## On the biaxial strain in the (001) plane needed for a given strain normal to the plane in AgMo (Cmmm)

To find the biaxial strain in the (001) plane that brings the strain normal to the plane of AgMo (Cmmm) to −0.70 % within 0.20 %, runs with LDA in VASP are made at several settings. Runs could be performed at -1.6, -0.8, +0.8 and +1.6 % and at no other settings.

A first calculation at −1.6 % gives 1.64 %.

The value so far was too high. Since a crystal that is stretched in a plane usually gets thinner across it, the next run moved to +0.8 %, which gave −0.83 %.

That result is within the tolerance, and no further runs were needed.